The goal is a density of 3.93 g/cm³ for AlGaAsP (Pmm2), give or take 0.01 g/cm³. The question is what biaxial strain in the (010) plane gets there. We use r2SCAN+rVV10 calculations in the unnamed plane-wave code to find out. Runs were possible at a fixed set of settings only. These were -2.4, -1.2, 0, +1.2 and +2.4 %.

At -1.2 %, the calculation gives 4.00 g/cm³.

The search tries 0 % next and gets 3.93 g/cm³. The reason for this choice is simple. The value was too high, and stretching a crystal usually lowers its density.

This is close enough to the target of 3.93 g/cm³. The search stops after two runs.